### Dependence of the band gap of MgO (rock salt) on pressure

We sought the pressure at which the band gap of MgO (rock salt) reaches 8.753 eV within 0.040 eV, using GLLB-SC calculations in GPAW. The structures entering these calculations had been optimized with PBEsol. Calculations are available only at the following settings: 0, 3, 6 and 9 GPa.

The first run, at 0 GPa, gives 8.222 eV. The first run used the extreme setting and returned a value that was too low. This left settings on a single side of it, of which 6 GPa was tried next. The result was 8.631 eV.

The straight line through the last two points meets the target at roughly 7.8 GPa. We therefore ran 9 GPa, the nearest available setting, and obtained 8.822 eV. Neither 6 GPa nor 9 GPa, although adjacent and bracketing the target of 8.753 eV, yields a result within the tolerance. The closest is obtained with 9 GPa, at 8.822 eV. A linear estimate between the two results gives about 7.9 GPa for the point at which the target would be met.